Search among 11 crystals that contain gallium for an effective electron mass of 0.49 mₑ (tolerance 0.01 mₑ). Each candidate run separately, r2SCAN+rVV10 in VASP 6.6.1. Band gap for each candidate, from earlier calculations:

| candidate | structure | band gap (eV) |
|---|---|---|
| Al2GaP2N | P3m1 | 0.515 |
| GaInS2 | P-3m1 | 1.499 |
| ScGaN2 | R-3m | 1.834 |
| GaB5P3N3 | Amm2 | 0.794 |
| ScAlGaN3 | P3m1 | 1.733 |
| GaInN2 | R-3m | 1.072 |
| Ga2TeSe | P3m1 | 0.833 |
| LuYGaN3 | Imm2 | 1.533 |
| AlGaAu2S4 | I-4 | 0.830 |
| GaIn2N3 | Cmcm | 0.515 |
| GaBN2 | P-62m | 2.754 |

Guide for the search: in earlier results for crystals that contain gallium, effective electron mass mostly rises with band gap, a larger band gap going with a larger effective electron mass.

Start with ScGaN2: 0.52 mₑ.

Above target, so smaller band gap next: ScAlGaN3, band gap 1.733 eV, gives 0.50 mₑ.

That meets the target of 0.49 mₑ, so this crystal is the one looked for. Stopped after two runs.